Using CP2K with PBE, we change the biaxial strain in the (0001) plane for Ni3N (P6_322) until its in-plane stress lies within 0.5 GPa of -2.5 GPa. The available settings are -2, -1, +1 and +2 %, and no others.

The first run, at +1 %, gives 2.4 GPa.
The value so far is too high. Since more stretching needs more tensile stress, the next setting is -2 %, which gives -5.7 GPa.
A linear estimate based on the last two runs gives about -0.8 %. The closest setting available is -1 %, with -2.7 GPa.
The result is close enough to -2.5 GPa, and the search ends here.